For ZnBeS2 (P3m1), we want to find the strain along [0001] under uniaxial stress at which the minimum direct gap comes to 3.133 eV, within 0.020 eV. We answer this with calculations using WC in GPAW 26.7.0. It helps to know from the start that runs are possible only at 0, +1, +2 and +3 % and at no setting in between.

The search starts at +3 %, where the result is 2.784 eV. With +1 %, the next run gives 3.023 eV. We chose this setting because the first run, made at one end of the range, gave a value that was too low, which leaves only the settings on one side.

A straight line through the last two runs reaches the target at about +0.1 %. The nearest setting available is 0 %, and it gives 3.124 eV. We have reached 3.133 eV within the tolerance, and the search ends here.

To keep track of the steps, all runs are collected here in the order they were carried out.

| strain (%) | minimum direct gap (eV) |
|---|---|
| 3 | 2.784 |
| 1 | 3.023 |
| 0 | 3.124 |